At which pressure does the density of FeCoNiPt (Pmmm) reach 12.348 g/cm³, within 0.020 g/cm³? Calculations with PBE in GPAW are used to find out. Runs can be performed at 0, 1.5, 3, 4.5 and 6 GPa and at no other settings.

Run one is made at 0 GPa and gives 12.254 g/cm³. The current result is too low, and pressure raises the density. This points to 3 GPa as the next setting. The run there gives 12.429 g/cm³.

A linear estimate from the last two results puts the target near 1.6 GPa. The closest setting available, 1.5 GPa, gives 12.343 g/cm³. With the target at 12.348 g/cm³, the result falls within the tolerance. The search therefore stops.